Aim of this series: the strain along [001] under uniaxial stress giving Al2InAs3 (Imm2) a band gap of 1.04 eV within 0.01 eV, found from runs with LDA in CP2K. Runs were possible only at -1, 0, +1 and +2 %.

First run at 0 %: 1.12 eV. Too high. With only one point the direction was not known, so a second run followed at +1 %, giving 1.07 eV.

The last two results, joined by a straight line, put the target near +1.6 %. The next run was at +2 %, the closest available, and gave 1.02 eV. Neither +1 % nor +2 % gave a result within the tolerance, although the target of 1.04 eV fell between them and no setting lay between the two. The nearest result was 1.02 eV, from +2 %. Interpolating linearly between them gave an estimate of about +1.6 %.